The aim is to find, among 13 point defects in crystals that contain silicon, one with a maximum gap near the Fermi level of 0.9 eV, within 0.1 eV. Candidates are calculated one after the other with r2SCAN in VASP 6.6.1. From earlier calculations, the distance to the site's neighbours is known for each candidate. The values are:

```
candidate	crystal structure	defect	mean distance to neighbours (Å)
SiC	P6_3mc	4.17% Mo	2.026
SiGe	P-6m2	Sb-doped, cell of 36 atoms	2.607
SiGe5	P3m1	B-doped, cell of 36 atoms	2.150
Zn4Si3GeN8	P1	C-doped, cell of 32 atoms	1.827
TiSi3O8	P2/m	12.5% N	1.827
Si2GeSnO8	Pm	6.25% N	1.855
Hf2SiGeO8	I-4	Zr-doped, cell of 24 atoms	2.210
Si7Ge	Pm	3.57% P	2.345
SrSi6N8	Imm2	12.5% C	1.785
SiPbC2	P3m1	Al-doped, cell of 36 atoms	2.094
Si	Cmcm	Be-doped, cell of 36 atoms	2.236
Si13Ge	R3m	2.56% P	2.342
Si5GeN8	R-3m	O-doped, cell of 28 atoms	1.977
```

For point defects in crystals that contain silicon, earlier results link a larger distance to the site's neighbours to a smaller maximum gap near the Fermi level in most cases. Candidates are chosen with this in mind.

1. Run 1: Al-doped SiPbC2, with a maximum gap near the Fermi level of 0.5 eV.
2. The result falls short of the target. Next comes SiC with 4.17% Mo, whose distance to the site's neighbours is smaller at 2.026 Å. Result: 0.9 eV.

This matches 0.9 eV within the tolerance. The search ends here.